Which of 14 crystals that contain cadmium has an elastic constant C13 of 76.13 GPa, within 1.00 GPa? Candidates are calculated one by one, using PET-OMAD-S in UPET.

For each candidate, the volume per atom from previous calculations is tabulated below.

```
candidate          volume per atom (Å³)
MgCd2Se3 (P3m1)                   27.48
Cd2TeS (P-4m2)                    29.20
Cd5Te4Se (I4/mmm)                 26.13
CdCO3 (R-3c)                      11.43
ZnCd3SeS3 (R3m)                   24.04
Mg2Cd6Se5S3 (R3m)                 20.82
CdRuSbP (R3m)                     22.42
CdHgSeS (P3m1)                    26.70
CdPbTe2 (R-3m)                    29.95
CdSnTeSe (P4/mmm)                 26.58
Cd3TeS2 (I-4m2)                   27.64
Cd4HgSeS4 (I-4m2)                 25.49
Cd6SeS5 (P-3m1)                   20.15
Ti2CdN2 (P4mm)                    15.77
```

For crystals that contain cadmium, previous results indicate that the elastic constant C13 is mostly lower where the volume per atom is larger. The choice of the next candidate follows this trend. The first calculation, for CdPbTe2, yields 35.11 GPa. Next comes CdCO3, chosen for its smaller volume per atom of 11.43 Å³ because the last result was too low, and it yields 75.85 GPa. This is the crystal sought, and the search ends after two runs.